A target uniaxial stress for MgO (rock salt) and the strain along [001] under uniaxial stress that yields it

The uniaxial stress of MgO (rock salt) depends on the strain along [001] under uniaxial stress. We look for the strain along [001] under uniaxial stress that gives 3.429 GPa, within 0.400 GPa. For this we run PET-OMAD-S calculations in UPET 0.3.1. The runs are limited to -2, -1, +1 and +2 %.

A first run at -2 % gives -5.625 GPa. The result so far is too low. We know that more stretching needs more tensile stress. So the next run uses +1 %. It gives 2.338 GPa. The last change helped, but not enough. We go on to +2 %, which gives 4.406 GPa. Here the target of 3.429 GPa lies between two neighbouring settings, +1 % and +2 %. Neither of their results is within the tolerance. Of the two, +2 % comes closest, at 4.406 GPa. Interpolating linearly, the target would be met at about +1.5 %.